On the pressure needed for a given density in KScHf2O6 (Amm2)

Calculations with PBE in VASP 6.6.1 are used to find at which pressure the density of KScHf2O6 (Amm2) comes to 6.80 g/cm³, within 0.03 g/cm³. Runs could be performed at 0, 5, 10 and 15 GPa and at no other settings.

A first calculation at 5 GPa gives 6.59 g/cm³.
The value so far was too low. Since pressure raises the density, the next run moved to 10 GPa, which gave 6.79 g/cm³.
Since this is within the tolerance of the target value, the search was complete after two runs.